This section determines the strain along [001] under uniaxial stress for which the magnetocrystalline anisotropy per volume of FeCo (CsCl type) is 0.271 MJ/m³ within 0.020 MJ/m³. All runs use PBEsol in VASP. Runs are available at -0.8, 0, +0.8 and +1.6 % and at no intermediate or further settings.

A first run at 0 % results in 0.000 MJ/m³. The first value is under the target. To find which way to go, +1.6 % is tried next, which gives 0.271 MJ/m³. The target is reached at +1.6 %, where the value is 0.271 MJ/m³.